Problem: at which pressure does the change in volume per atom of LiF (rock salt) reach -14.0 %, within 0.5 %? Calculations with PBEsol in VASP 6.6.1 answer this. Only the following settings are available: 5, 10, 15 and 20 GPa.

To begin, 10 GPa is tried, giving -10.1 %. Since the value is too high and a single run gives no direction, a second run follows at 15 GPa, with -13.7 %. That result is close enough to the target of -14.0 %, and the search stops after two runs.